Which biaxial strain in the (0001) plane sets the density of Al3GaO6 (R3) to a given value

Target: density of Al3GaO6 (R3) equal to 4.442 g/cm³ within 0.007 g/cm³, varying biaxial strain in the (0001) plane. Method CHGNet 0.3.0, code the chgnet package. The setting can only take the values 0, +0.8, +1.6 and +2.4 %.

A first run at +0.8 % yields 4.487 g/cm³. The value so far is too high. Since stretching a crystal usually lowers its density, the next setting to try is +1.6 %, which gives 4.440 g/cm³. The target was 4.442 g/cm³, and this result is within the tolerance, which ends the search. Interpolated between the runs, 4.442 g/cm³ exactly corresponds to about +1.566 %.